This section looks for the strain along [001] under uniaxial stress at which Bi4TeSeO4 (C2/m) has a density of 8.913 g/cm³. A deviation of 0.008 g/cm³ is allowed. The calculations use PBE in CP2K. We were limited to runs at -1.5, 0, +1.5 and +3 %.

At 0 %, the first run gives 9.012 g/cm³. So far the result is too high. Since stretching a crystal usually lowers its density, the next setting should be +3 %. The run with +3 % gives 8.910 g/cm³. This value is close enough to 8.913 g/cm³. No further runs are needed. Interpolation between the runs suggests that 8.913 g/cm³ is reached exactly at about +2.91 %.